# The elastic constant C11 of SrGaSiH (P3m1) as a function of biaxial strain in the (0001) plane

Goal: an elastic constant C11 of 173.5 GPa for SrGaSiH (P3m1), within 2.0 GPa, by choice of biaxial strain in the (0001) plane. The runs are done with PBEsol in Quantum ESPRESSO. The choice of settings is limited to -2, -1, 0, +1 and +2 %.

The search begins at 0 %, with a result of 154.5 GPa. Since the value is too low and the direction is unknown, we try +2 %. This gives 135.5 GPa. Fitting a straight line to the last two results puts the target near −2.0 %. The run at −2 %, the nearest setting, gives 174.1 GPa. This meets the target of 173.5 GPa within the tolerance, and the search stops.